Finding which of the 8 crystals of space group I4/mmm has an elastic constant C13 of 163.65 GPa, within 5.00 GPa, meant calculating the candidates one after the other, which I did with MACE-MPA-0 in MACE.

Each candidate's volume per atom was already available from earlier calculations, and the table below lists them.

```
candidate,volume per atom (Å³)
Au8Pt,17.7
CdFe4P4S,18.0
Zn2AlCu5,12.7
Co4PdSi10,13.5
Sr4As2O,27.9
TiNb2N3,10.5
AlCd2Cu5,14.3
SrGe2,29.4
```

Since earlier results for crystals of space group I4/mmm show that a larger volume per atom mostly comes with a lower elastic constant C13, I let this guide the choice.

For AlCd2Cu5, the first one I calculated, the result was 99.30 GPa. The value fell short, so I went on to TiNb2N3, whose volume per atom of 10.5 Å³ is smaller. It came out at 162.68 GPa. That makes this crystal the one being looked for, and the search stops here.